Finding the biaxial strain in the (0001) plane that gives Li2AuP (P6_3/mmc) a chosen density

Our target is a density of 6.25 g/cm³ for Li2AuP (P6_3/mmc), with a tolerance of 0.02 g/cm³. The setting we vary is the biaxial strain in the (0001) plane, and each run uses MACE-MPA-0 in MACE 0.3.16. The workflow can run calculations only at -1.2, 0, +1.2 and +2.4 %.

Our first setting is 0 %. The result is 6.43 g/cm³. The next run uses +2.4 %. It was chosen because the value so far is too high and because stretching a crystal usually lowers its density. The result is 6.18 g/cm³.

Fitting a straight line to the last two runs places the target at about +1.7 %. We take +1.2 %, the nearest available setting, which yields 6.30 g/cm³. The search ends without a setting inside the tolerance. The target of 6.25 g/cm³ falls between the results of +1.2 % and +2.4 %, two neighbouring settings, but neither lands close enough. The better of them is +1.2 %, at 6.30 g/cm³. Linear interpolation between the two results gives about +1.7 % for the target.